**Data for ZrSi2 (Cmcm): volume per atom against share of Si replaced by Ge**

The share of Si replaced by Ge at which the volume per atom of ZrSi2 (Cmcm) comes to 17.74 Å³, within 0.07 Å³, is sought. Calculations were performed with PBEsol in the unnamed code. No settings other than 0, 12.5, 62.5, 87.5 and 100 % were considered in the calculations.

The value obtained in the first run, at 0 %, is 16.31 Å³. A value that was too low was obtained in the first run, which used one of the two extreme settings. The remaining candidates all lay on one side, and 12.5 % was taken next. The result was 16.48 Å³.

Since the target was approached but not reached, the setting is moved further, to 62.5 %. This gives 17.20 Å³. A straight line through the last two runs reaches the target at about 100 %. The nearest available setting is 100 %, which gives 17.75 Å³. The target 17.74 Å³ is thereby reached within the tolerance, and no further runs were made.